This section records a search for the pressure at which the lattice parameter c of MgGeO2 (Amm2) equals 9.9625 Å to within 0.0300 Å. All runs used PBEsol in VASP. My runs can be set up at 0, 5, 10 and 15 GPa and nowhere else.

A first calculation at 5 GPa gives 9.6502 Å.

The current value is too low. From physics, pressure usually shortens the lattice parameters. The next setting is therefore 0 GPa, and there the value is 9.9659 Å. I accepted this value, since it lies within the tolerance, and made no further runs.